# How the biaxial strain in the (110) plane sets the Drude plasma energy of CoSi2 (fluorite)

For CoSi2 (fluorite), we look for the biaxial strain in the (110) plane that brings the Drude plasma energy to 6.45 eV, allowing a tolerance of 0.01 eV. Each run is an r2SCAN+rVV10 calculation in the unnamed code. We are restricted here to a fixed set of settings, namely 0, +1, +2 and +3 %.

We start with 0 % and obtain 6.57 eV. Too high at the first, end-of-range setting. That leaves settings on one side only. The next, +2 %, gives 6.45 eV. The result is within the tolerance of the target value, so no further runs are needed. In total the search took two runs.